Here's the question. At what share of Si replaced by Ge does the distance to the site's neighbours of HfTiMo2Si4 (Pmm2) reach 2.876 Å, within 0.002 Å? We answer it with PBE calculations in Quantum ESPRESSO. The choices are 0, 6.25, 12.5 and 25 %. Those are the only settings we can run.

Start with 6.25 %. It comes out at 2.871 Å. That's too low. One run doesn't tell us which way to go. So we try 0 % next. It gives 2.836 Å.

Wrong way. Other side, then: 12.5 %. There we get 2.877 Å. This one is within the tolerance. So we are finished. It took three runs.